This search varies the pressure for KLaTi2O6 (Amm2). The target lattice parameter b is 5.585 Å, within 0.005 Å. Each run is a calculation with PBE in GPAW 26.7.0. Runs are possible only at 0, 2, 4 and 8 GPa.

The first run, at 2 GPa, gives 5.550 Å.

The value so far is too low. Since pressure usually shortens the lattice parameters, the next setting is 0 GPa. It gives 5.584 Å.

This matches 5.585 Å within the tolerance. The search stops after two runs.